Finding a crystal with a chosen band gap among crystals with the wurtzite structure

We have 10 crystals with the wurtzite structure and want one whose band gap is 7.61 eV, give or take 0.30 eV. We calculate the band gap for one candidate after another with LDA (VWN) in FLEUR. Before these calculations, we relax the crystal structures with a different method, PBEsol.

For each candidate, the mean atomic mass is already known. Here it is:

| candidate | mean atomic mass (u) |
|---|---|
| SiC | 20.05 |
| MgO | 20.15 |
| BeO | 12.51 |
| LiF | 12.97 |
| BeTe | 68.31 |
| InN | 64.41 |
| AlP | 28.98 |
| GaSb | 95.74 |
| MgS | 28.18 |
| BeS | 20.54 |

We lean on a trend from earlier results. In crystals with the wurtzite structure, the ones with a higher mean atomic mass mostly show a smaller band gap, and that tells us where to look.

1. First up is BeTe. It comes out at 2.15 eV.
2. That is too low, so we pick a crystal with a lower mean atomic mass: BeO, at 12.51 u, which gives 7.57 eV.

That is the one we want, so we stop the search after two runs.